### Using strain along [110] under uniaxial stress to adjust the volume per atom of BP (zinc blende)

The question is this. At which strain along [110] under uniaxial stress does the volume per atom of BP (zinc blende) reach 11.524 Å³, within 0.020 Å³? We answer it with calculations using HSE06 in VASP. Not every setting can be computed. The runs are limited to -2, -1, 0, +1 and +2 %.

The search begins at +1 %, and this run gives 11.623 Å³. Here the result is too high. Since stretching a crystal usually gives it more volume, we can tell where to look rather than guess. The next run uses −1 %, and it yields 11.443 Å³.

A linear estimate from the last two runs puts the target at about −0.1 %. The closest setting we can use is 0 %, and it gives 11.533 Å³. This meets the target of 11.524 Å³ within the tolerance. The search took three runs.